**Finding the strain along [100] under uniaxial stress that gives CdCu2SnTe4 (I-42m) a target mean nearest-neighbour distance**

The target here is a mean nearest-neighbour distance of 2.6736 Å for CdCu2SnTe4 (I-42m), accepted within 0.0004 Å. Runs at different values of the strain along [100] under uniaxial stress are calculated with MACE-MPA-0 in MACE until one meets it. No run can be made at settings other than -1.5, 0, +1.5 and +3 %.

Starting at 0 %, the calculation returns 2.6710 Å. The next setting follows from the fact that stretching a crystal usually moves its atoms apart. Since the value so far is too low, the run is made at +1.5 %, and the result is 2.6736 Å. This result is within the tolerance, so the search ends here.